Crystals that contain germanium: screening by mean nearest-neighbour distance

Candidates are 12 crystals that contain germanium. Want mean nearest-neighbour distance at 1.829 Å, within 0.040 Å. BEEF-vdW in VASP, one at a time. Known mean atomic mass for each candidate:

| candidate | mean atomic mass (u) |
|---|---|
| Sr2SiGeO6 (P4/mmm) | 37.19 |
| BaSrCu2Ge6 (Amm2) | 78.78 |
| TaWGe (P4/nmm) | 145.81 |
| W2Si3Ge (Amm2) | 87.43 |
| Ti2PdPtGe2 (P-4m2) | 90.42 |
| La2SiGe (Amm2) | 94.63 |
| Si5Ge6Pb (P3m1) | 65.28 |
| ZnCu2GeTe4 (I-4) | 96.94 |
| SiGeO4 (I4_1md) | 27.45 |
| NiPdGe (P4/nmm) | 79.25 |
| ZnGeO3 (R3c) | 37.20 |
| Ge2N2O (Cmc2_1) | 37.85 |

We pick using a trend seen before in crystals that contain germanium. Those with a higher mean atomic mass mostly have a larger mean nearest-neighbour distance. The trend is not assumed beyond crystals that contain germanium.

1. Started with Sr2SiGeO6. Got 2.018 Å.
2. The value is too high. With a lower mean atomic mass of 27.45 u, SiGeO4 is next and gives 1.798 Å.

That matches the target of 1.829 Å. This is the crystal we looked for.